## Screening of crystals that contain titanium for a target c-axis product of resistivity and mean free path

This section searches 11 crystals that contain titanium for a c-axis product of resistivity and mean free path of 32.9 ×10⁻¹⁶ Ω m², within 1.0 ×10⁻¹⁶ Ω m². Calculations are done individually with the unnamed code, using r2SCAN. Values of Fermi velocity for each candidate, from earlier calculations, are listed below.

| candidate | structure | mean Fermi velocity (×10⁵ m/s) |
|---|---|---|
| TiAl2 | I4/mmm | 4.8 |
| TiAl | WC type | 3.1 |
| TiIn2 | I4/mmm | 4.0 |
| TiNbB | P3m1 | 2.8 |
| TiTaN2 | P-3m1 | 3.5 |
| Ti2AsC | R-3m | 3.6 |
| HfTiB2 | P4/mmm | 6.5 |
| TiAl2Ir | I-4m2 | 4.8 |
| Zr2TiIn | P4/mmm | 3.0 |
| TiWN | R3m | 4.1 |
| TiMoGe | P3m1 | 2.8 |

In earlier results for crystals that contain titanium, Fermi velocity and c-axis product of resistivity and mean free path mostly change in opposite directions. Candidates are chosen accordingly.

The search starts with Zr2TiIn, which gives 16.3 ×10⁻¹⁶ Ω m².

Below target. Next is TiNbB, with a lower Fermi velocity (2.8 ×10⁵ m/s). Result: 33.5 ×10⁻¹⁶ Ω m².

This meets the target of 32.9 ×10⁻¹⁶ Ω m², so the search ends with this crystal after two runs.